For NaCuO (I4/mmm), the biaxial strain in the (001) plane giving a minimum direct gap of 1.399 eV, with a tolerance of 0.004 eV, was searched for. The calculations were carried out at the PBEsol level using GPAW. Calculations can be performed only at the following settings: -1, 0, +1 and +2 %.

The search was started at 0 %. The result was 1.425 eV. The first value lies above the target. To establish which way to proceed, a second run was carried out at +2 %. The result was 1.366 eV.

A straight line through the last two runs reaches the target at about +0.9 %. The nearest available setting, +1 %, was used next and gave 1.397 eV. The tolerance is met, and the search is concluded with three runs in total.